Mean nearest-neighbour distance of La3InN (Pm-3m) as a function of biaxial strain in the (001) plane

At what biaxial strain in the (001) plane does the mean nearest-neighbour distance of La3InN (Pm-3m) reach 2.8008 Å, within 0.0020 Å? Calculations with r2SCAN in VASP are used to answer this. The available settings are limited to 0, +1.5, +3 and +4.5 %.

The first run, at +1.5 %, gives 2.7913 Å. The value so far is too low. Since stretching a crystal usually moves its atoms apart, the next setting is +3 %, which gives 2.8014 Å. This meets the target of 2.8008 Å within the tolerance, and no further runs are needed. Exactly 2.8008 Å would require about +2.91 %, as interpolation between the runs shows.